Finding the strain along [11-20] under uniaxial stress at which Ge2As2Te5 (P-3m1) reaches a target minimum direct gap

The minimum direct gap of Ge2As2Te5 (P-3m1) depends on the strain along [11-20] under uniaxial stress. Using rev-vdW-DF2 in VASP, we search for the setting that brings it to 0.306 eV, within 0.002 eV. Runs are available at 0, +1, +2 and +3 % and at no other settings.

A first calculation is made at 0 %. The result is 0.421 eV. An initial value above the target, obtained at the limit of the range, left settings on only one side to try. Next was +1 %: 0.345 eV.

The last step went in the right direction but not far enough, so the next run is made further on, at +2 %. It gives 0.310 eV. The result approached the target but did not reach it. The next run, at +3 %, gives 0.300 eV. Although the target of 0.306 eV lies between the results for +2 % and +3 %, which are adjacent among the available settings, neither is close enough. Setting +2 % comes closest, with 0.310 eV. Interpolating linearly, the target would be reached at about +2.4 %.